Matching a target mean nearest-neighbour distance within crystals that contain antimony

I want to find which of 9 crystals that contain antimony has a mean nearest-neighbour distance of 3.0977 Å, within 0.0200 Å. I calculate the mean nearest-neighbour distance one candidate at a time with PET-MAD-S 1.6 in UPET. The candidates and their mean atomic masses, which are already known:

| candidate | structure | mean atomic mass (u) |
|---|---|---|
| La2BiSb3 | Aem2 | 142 |
| Al4Ga2Sb5As | Cm | 78 |
| Al5Sb2AsN2 | C2 | 48 |
| Sc2GeSnSb2S8 | C222 | 56 |
| La2InAgSb4 | P-4m2 | 123 |
| Ga2In2SbAsP2 | P3m1 | 78 |
| Rb2CuSbCl6 | Fm-3m | 57 |
| Ge2Sb2Te3SeS | Cm | 98 |
| K2AgSbS4 | Fddd | 55 |

For crystals that contain antimony, earlier results suggest that the mean nearest-neighbour distance is mostly larger when the mean atomic mass is higher. I pick the next candidate with this in mind.

The first candidate is Al5Sb2AsN2, and its mean nearest-neighbour distance comes out as 2.1265 Å.

That is too low, so I take a crystal with a higher mean atomic mass: La2BiSb3, with 142 u. It gives 3.1088 Å.

So this is the one, found after two runs.